# Search of films that contain magnesium for a crystal of given band gap

I search 10 films that contain magnesium for a band gap of 2.78 eV ± 0.20 eV, calculating one candidate after another with PBE in Quantum ESPRESSO. For each candidate, the mean nearest-neighbour distance is already known from earlier calculations:

```
candidate         crystal structure    film  mean nearest-neighbour distance (Å)
MgZnO2(100)                  Pmn2_1   8.3 Å                                 1.94
MgZn4Se4S(11-20)                R3m   4.0 Å                                 2.38
MgSiN2(010)                  Pna2_1   9.7 Å                                 1.80
MgSiO3(0001)                    R-3   9.2 Å                                 1.82
MgCd(110)                      Pmma   4.1 Å                                 3.00
MgZnF4(100)                 P-42_1m   9.5 Å                                 1.99
MgZn4CdO6(010)                   Cm  15.1 Å                                 1.98
MgV2O6(010)                    C2/m   6.9 Å                                 1.73
MgCu2O3(100)                   Pmmn   8.1 Å                                 1.90
Mg2Pb(111)             antifluorite   4.0 Å                                 2.94
```

I rely on a trend from earlier results for films that contain magnesium: those whose mean nearest-neighbour distance is larger mostly have a band gap that is smaller.

I start with Mg2Pb(111), which gives 0.00 eV. Below the target, so the next candidate should have a smaller mean nearest-neighbour distance. MgZn4CdO6(010), at 1.98 Å, gives 1.17 eV. That is too low, so I turn to a crystal with a smaller mean nearest-neighbour distance: MgSiN2(010), at 1.80 Å. It gives 2.90 eV. The result is close enough to 2.78 eV. I take this crystal as the answer.